For ZrHfSeS3O2 (single layer), we seek the biaxial strain in its plane that yields an effective hole mass of 0.408 mₑ to within 0.006 mₑ, by means of PBE calculations in VASP. No settings other than -2, -1, 0, +1 and +2 % were included in the calculations.

Starting at -2 %, we obtain 0.341 mₑ.

With the extreme setting yielding an insufficient value in the first run, the remaining candidates all lie on a single side. The subsequent calculation at 0 % returns 0.387 mₑ.

A linear estimate based on the last two runs places the target near +0.9 %. The closest setting available is +1 %, which yields 0.406 mₑ.

As this matches 0.408 mₑ within the tolerance, the procedure is complete after three runs.